This entry follows a search through 13 crystals of three elements for a c-axis thermal expansion coefficient at 300 K of 9.2 ×10⁻⁶/K, within 0.9 ×10⁻⁶/K. Each candidate is calculated in turn with PBEsol, using VASP. From earlier calculations, the candidates have the following values of bulk modulus:

```
candidate          bulk modulus (GPa)
InBAs2 (R3m)                       72
K4CdBi2 (R-3m)                     12
K2NiCl4 (P4/mmm)                   15
ZrTaN2 (P-3m1)                    290
Ga2PN (P-4m2)                     118
ZrSiC2 (P3m1)                     165
MgPbSe2 (R-3m)                     59
TiSiN2 (R-3m)                     288
InCuO2 (P6_3/mmc)                 135
Mg2SnS3 (P-3m1)                    72
La2SO2 (P-3m1)                    108
Ta2MoN3 (P-6m2)                   365
SrZn2N2 (P-3m1)                   122
```

For crystals of three elements, earlier results point to a rule: a higher bulk modulus usually means a smaller c-axis thermal expansion coefficient at 300 K. That guides the choice of candidates.

1. First up is InCuO2. Its c-axis thermal expansion coefficient at 300 K comes out at 2.1 ×10⁻⁶/K.
2. The result is below the target, so the next candidate should have a lower bulk modulus. InBAs2, with 72 GPa, comes out at 9.6 ×10⁻⁶/K.

So this is the crystal we were looking for.